Tuning the mean nearest-neighbour distance of ReMo2SeS5 (single layer) by biaxial strain in its plane

The question is which biaxial strain in its plane brings the mean nearest-neighbour distance of ReMo2SeS5 (single layer) to 2.4212 Å, with a tolerance of 0.0006 Å. It is answered with PBE calculations in VASP 6.6.1. Results can be obtained for -0.8, 0, +0.8 and +1.6 %, and for no setting in between or beyond.

The initial run is at 0 %. It gives 2.4109 Å.

The next run uses +0.8 % and gives 2.4154 Å. It was chosen because the value so far is too low and stretching a crystal usually moves its atoms apart.

Fitting a straight line to the last two results puts the target near +1.83 %. The run is made at +1.6 %, the nearest available setting, giving 2.4211 Å.

With this result the target of 2.4212 Å is met within the tolerance, after three runs in total.